### Finding the pressure at which W3Mo5N8 (P-6m2) has the desired volume per atom

The question is at which pressure the volume per atom of W3Mo5N8 (P-6m2) reaches 9.71 Å³, within 0.01 Å³. I answered it with PBEsol calculations in VASP. We can run the calculations at 0, 2, 4 and 8 GPa and at no other setting.

A first calculation at 2 GPa returns 9.85 Å³. So far the value is too high. The next setting follows from the fact that pressure lowers the volume per atom, which points to 8 GPa. Its result is 9.71 Å³. This is within tolerance: 9.71 Å³ at 8 GPa, against a target of 9.71 Å³, reached in two runs.